The target is a Debye temperature of 551.5 K with a tolerance of 20.0 K, among 13 crystals that contain chromium. Calculations use PET-OMat-S in UPET, one candidate at a time. The mean atomic mass of each candidate is known in advance and given below.

```json
[
  {"candidate": "HfCrC2", "structure": "P4/mmm", "mean atomic mass (u)": 64},
  {"candidate": "CrCdTe2", "structure": "R3m", "mean atomic mass (u)": 105},
  {"candidate": "CrCoO3", "structure": "R32", "mean atomic mass (u)": 32},
  {"candidate": "NbCr4N5", "structure": "Immm", "mean atomic mass (u)": 37},
  {"candidate": "CrWSi4", "structure": "Cmmm", "mean atomic mass (u)": 58},
  {"candidate": "Nb2CrWN4", "structure": "Amm2", "mean atomic mass (u)": 60},
  {"candidate": "Hf2CrCN2", "structure": "P3m1", "mean atomic mass (u)": 75},
  {"candidate": "Sr2CrFeSe6", "structure": "Fm-3m", "mean atomic mass (u)": 76},
  {"candidate": "Nb5Cr4W", "structure": "P4/mmm", "mean atomic mass (u)": 86},
  {"candidate": "VCr3B3C", "structure": "Amm2", "mean atomic mass (u)": 31},
  {"candidate": "TiTaCrN3", "structure": "P3m1", "mean atomic mass (u)": 54},
  {"candidate": "Nb4Cr2C3", "structure": "P-3m1", "mean atomic mass (u)": 57},
  {"candidate": "Ti2CrWC4", "structure": "R-3m", "mean atomic mass (u)": 47}
]
```

Earlier calculations on crystals that contain chromium show mean atomic masses and Debye temperatures mostly moving in opposite directions: a higher mean atomic mass tends to come with a lower Debye temperature. The search relies on this.

The first calculation, for CrWSi4, gives a Debye temperature of 652.4 K.

To bring the value down, the next choice has a higher mean atomic mass: HfCrC2, with 64 u, giving 564.6 K.

This is the crystal the search was looking for. It took two runs.